Tuning the density of Cr (bcc) through the share of Cr replaced by Mo

The task is to determine the share of Cr replaced by Mo that brings the density of Cr (bcc) to 8.61 g/cm³ ± 0.10 g/cm³, by calculations with PET-OMAD-S in UPET 0.3.1. Calculations are available only at 0, 25, 50, 75 and 100 %.

A first calculation at 100 % yields 10.39 g/cm³. A value too high at the extreme setting leaves settings on one side only. Of these, 75 % comes next. Its result is 9.82 g/cm³. By a linear estimate from the two most recent runs, the target lies at about 22 %. At 25 %, the nearest available setting, the result is 8.55 g/cm³. With the target at 8.61 g/cm³, the result falls within the tolerance. The search therefore stops.